# Tuning the mean nearest-neighbour distance of BeO (wurtzite) by biaxial strain in the (0001) plane

The question is at which biaxial strain in the (0001) plane the mean nearest-neighbour distance of BeO (wurtzite) reaches 1.6454 Å, within 0.0009 Å. Calculations with MACE-MPA-0 in MACE answer it. Runs are available only at -1.5, -1, -0.5 and 0 %.

Starting at 0 %, the calculation gives 1.6582 Å. So far the result is too high. Because stretching a crystal usually moves its atoms apart, the search moved to -1 %. That run gave 1.6460 Å. The search finished after two runs. The last result is within the tolerance.